The aim is to find, among 9 crystals of space group P-3m1, a crystal whose maximum zone-centre phonon frequency without LO shift is 366.8 cm⁻¹ within 20.0 cm⁻¹. Each candidate is calculated in turn with PBEsol in the unnamed code.

The known mean atomic masses of the candidates are listed below.

```
candidate	mean atomic mass (u)
ZrMo3N4	54
Pt3Si2	128
HfNbC2	74
Sr2VGeO6	39
Nb2VC3	45
Cu3AuSn4	108
Al3Pt2	94
Zr3C2	60
Ge3SeS2	60
```

For crystals of space group P-3m1, earlier results show that the maximum zone-centre phonon frequency without LO shift is mostly lower when the mean atomic mass is higher, so the next candidate is chosen with that in mind. The search starts with Sr2VGeO6, which gives 664.5 cm⁻¹. Since the value is too high, Al3Pt2 follows, with its higher mean atomic mass of 94 u. The result is 358.0 cm⁻¹. This crystal meets the target within the tolerance, which ends the search.